# Finding a chosen band gap among crystals that contain scandium

Target: a band gap of 1.825 eV, within 0.100 eV, for one of 8 crystals that contain scandium. Calculations are done one at a time with PBE in VASP 6.6.1. From previous calculations, the mean nearest-neighbour distance of each candidate is listed below.

```
candidate	structure	mean nearest-neighbour distance (Å)
LaScGa2O6	P4/mmm	2.07
ScGaN2	Pmmn	2.15
LaYSc2O6	P-3m1	2.13
BaSc2Si2O8	P-3c1	1.78
ScGaN2	R3m	2.01
ScHfN2	P4/mmm	2.25
Sc2ZrS2N2	P-6m2	2.37
Ba3SrSc2Nb2O12	P4mm	2.18
```

Guide for the choice: in earlier results for crystals that contain scandium, a larger mean nearest-neighbour distance mostly comes with a smaller band gap. For ScGaN2 (R3m), taken first, the band gap is 2.008 eV. The result is above target. Next comes LaScGa2O6, whose mean nearest-neighbour distance is larger at 2.07 Å, and it gives 1.809 eV. Close enough to 1.825 eV, so this crystal is the answer. Stopped after two runs.